At which biaxial strain in the (001) plane does the volume per atom of Si3Ge2C (Imm2) come to 17.086 Å³? We accept results within 0.040 Å³. The calculations use PBEsol in VASP 6.6.1. The runs are limited to 0, +1.5, +3 and +4.5 %.

At 0 %, the first run gives 16.816 Å³. It is known that stretching a crystal usually gives it more volume. The current value is too low, so the next setting was +3 %. This run gave 17.388 Å³. A linear estimate from the last two runs gives about +1.4 %. The closest setting we have is +1.5 %. The run there gives 17.105 Å³. This is within the tolerance of the target, so the search ends.